Here the question is which crystal among 11 point defects in crystals that contain gallium reaches a maximum gap near the Fermi level of 0.7 eV, within 0.1 eV. We calculate the maximum gap near the Fermi level candidate by candidate with PBEsol in the unnamed plane-wave code.

For every candidate the distance to the site's neighbours is known from earlier calculations, and the table below summarises these values.

| candidate | crystal structure | defect | mean distance to neighbours (Å) |
|---|---|---|---|
| AlGa2SbP2 | Imm2 | Ge-doped, −2.25% biaxial strain in the (001) plane, cell of 30 atoms | 2.51 |
| GaCuTe2 | I-42d | Al-doped, cell of 40 atoms | 2.64 |
| GaN | zinc blende | As-doped, cell of 54 atoms | 2.24 |
| GaAlAs2 | Cm | Si-doped, cell of 36 atoms | 2.40 |
| Al2GaInO6 | R3 | Mo-doped, cell of 40 atoms | 2.08 |
| GaInTe2 | – | Ge-doped, sheet, cell of 36 atoms | 2.74 |
| Sc3Ga2InN6 | P3m1 | S-doped, cell of 48 atoms | 2.38 |
| ScGa2InO6 | R3 | Ge-doped, cell of 40 atoms | 1.99 |
| AlGa6InN8 | Pm | 6.25% C | 1.96 |
| Al3Ga2InP6 | Cm | Zn-doped, cell of 36 atoms | 2.35 |
| Ca2Ga2O5 | Ima2 | Al-doped, cell of 36 atoms | 1.94 |

We can guide the search with a trend seen in earlier results for point defects in crystals that contain gallium: where the distance to the site's neighbours is larger, the maximum gap near the Fermi level is mostly smaller.

1. We begin the search with Mo-doped Al2GaInO6, obtaining a maximum gap near the Fermi level of 2.7 eV.
2. Because the value is above the target, we look for a larger distance to the site's neighbours and take Ge-doped GaInTe2 (2.74 Å). Its result is 0.7 eV.

With this result the search is over, because this crystal is the one being sought.